# Finding the biaxial strain in the (0001) plane for a set band gap in W3MoSe6S2 (P3m1)

Here, PBE+D3(BJ) calculations in VASP 6.6.1 locate the biaxial strain in the (0001) plane that gives W3MoSe6S2 (P3m1) a band gap of 0.56 eV to within 0.01 eV. Runs are possible at -1.6, -0.8, 0, +0.8 and +1.6 % only.

The first run, at 0 %, gives 0.51 eV. Too low so far. Since one run cannot show the direction, the search tries −1.6 % next, which gives 0.57 eV.

This result is close enough to 0.56 eV, and the search ends after two runs. Exactly 0.56 eV would follow at about −1.333 %, by interpolation between the runs.